**Which of the crystals that contain gallium has the wanted minimum direct gap**

Search over 12 crystals that contain gallium. Target minimum direct gap: 3.47 eV within 0.10 eV. Each candidate is a separate SCAN calculation in VASP. The crystal structures were relaxed beforehand with PBEsol. The table lists the mean atomic mass of all candidates, known beforehand.

```
candidate    structure  mean atomic mass (u)
Ga3AlN4             Cm                    37
GaInN2             R3m                    53
Sc3GaO6             R3                    30
Ga5InP6           P3m1                    54
Sc2GaIn2N5         R3m                    46
Al4GaSb3P2         R3m                    60
AlGaS3              Cm                    39
Al2Ga2InP5         R3m                    46
ScAlGaInSe6         R3                    73
ScGaN2            R-3m                    36
GaInSeS         Pmn2_1                    74
ScGa3O6             Cm                    35
```

Among crystals that contain gallium, a higher mean atomic mass mostly goes with a smaller minimum direct gap. This is known from earlier results. The search uses it to pick candidates.

First: GaInSeS. Result: 1.70 eV. Too low. So the next pick has a lower mean atomic mass. Ga5InP6, with 54 u, gives 1.21 eV. The result for Ga5InP6 moved away from the target, against the rule of thumb. The mean atomic mass is not all that counts. The search goes on. Since the result is below the target, I picked a crystal with a lower mean atomic mass: Sc3GaO6, at 30 u. It gives 5.03 eV. By a straight line through the last two points, the target lies at a mean atomic mass of about 40 u. The next pick is AlGaS3 (39 u), which gives 1.74 eV. A straight line through the last two results puts the target at a mean atomic mass of about 34 u. ScGa3O6 comes nearest among those left, at 35 u. It gives 3.45 eV. Done. ScGa3O6, with 3.45 eV. Total: five runs.